**Tuning the mean nearest-neighbour distance of NaCl (rock salt) by changing the strain along [111] under uniaxial stress**

We searched for the strain along [111] under uniaxial stress at which NaCl (rock salt) had a mean nearest-neighbour distance of 2.8437 Å, allowing a deviation of 0.0010 Å. All runs used PET-OMat-S in UPET. We could only run calculations at -3, -1.5, 0, +1.5 and +3 %, so we limited the search to these settings.

Our first run was at +1.5 %. It gave 2.8547 Å.
We were too high at this stage. Since stretching a crystal usually moves its atoms apart, we moved to 0 %, on the side that should correct this. That run gave 2.8474 Å.
That step was in the right direction but too short, so we continued to -1.5 %. It gave 2.8413 Å.
The results for -1.5 % and 0 % lay on either side of the target of 2.8437 Å, but each was outside the tolerance. Because -1.5 % and 0 % were adjacent settings, the search stopped here. The nearest result came from -1.5 %, at 2.8413 Å. Interpolating linearly, we found that the target would be met at about -0.9 %.

To review the procedure, the table below shows every run in the order in which it was performed.

| strain (%) | mean nearest-neighbour distance (Å) |
|---|---|
| 1.5 | 2.8547 |
| 0 | 2.8474 |
| -1.5 | 2.8413 |